This search looks for the share of Rb replaced by Na that gives RbMgF3 (cubic perovskite) a volume per atom of 12.676 Å³, within 0.090 Å³. All runs use PBE in VASP. The available settings are 0, 25, 50, 75 and 100 %, and no others can be run.

The first run, at 50 %, gives 13.143 Å³. The value is too high, but one run does not show the direction. We try 25 % next and get 13.581 Å³. Drawing a straight line through the last two results puts the target near 77 %. We run the closest setting, 75 %, and get 12.706 Å³. With that, the result is inside the tolerance and no further runs are needed.